### SiO2 (C222_1): finding the right biaxial strain in the (100) plane for a target volume per atom

Here's the question. At what biaxial strain in the (100) plane does the volume per atom of SiO2 (C222_1) reach 14.4 Å³, within 0.1 Å³? We answer it with r2SCAN calculations in VASP. We can't pick any setting we like. We can run at -4.5, -3, -1.5 and 0 %, and only there.

The first run is at 0 %, and it gives 14.9 Å³.

So far the value is too high. We know that stretching a crystal usually gives it more volume. So the next setting is -3 %. It gives 13.9 Å³.

A linear estimate from the last two runs says about -1.5 %. Closest available is -1.5 %. It gives 14.4 Å³.

Close enough to 14.4 Å³. We can stop.